Solving for share of S replaced by O: the mean nearest-neighbour distance of W3MoS8 (Imm2)

At which share of S replaced by O does the mean nearest-neighbour distance of W3MoS8 (Imm2) reach 2.24 Å, within 0.02 Å? PBE+D3(BJ) calculations in the unnamed plane-wave code answer this. Only 0, 25, 50, 75 and 100 % are available as settings for the runs.

A first run at 50 % returns 2.15 Å.

The value is too low. A single run cannot show the direction, so a second run at 25 % follows and gives 2.23 Å. This matches the target 2.24 Å within the tolerance, so no further run is needed. The search uses two runs.